For AlIn2P3 (P3m1), the biaxial strain in the (11-20) plane is sought at which the volume per atom equals 25.126 Å³ within 0.050 Å³. The search uses PBE as implemented in VASP. Only the settings -1, 0, +1 and +2 % are available for these runs.

Run one is made at +1 % and gives 24.801 Å³.

It is known that stretching a crystal usually gives it more volume. With the present value too low, the search therefore moves to +2 %, which returns 25.151 Å³.

This falls within tolerance, so the search is complete after two runs.

Interpolation between the results puts the setting for exactly 25.126 Å³ at approximately +1.93 %.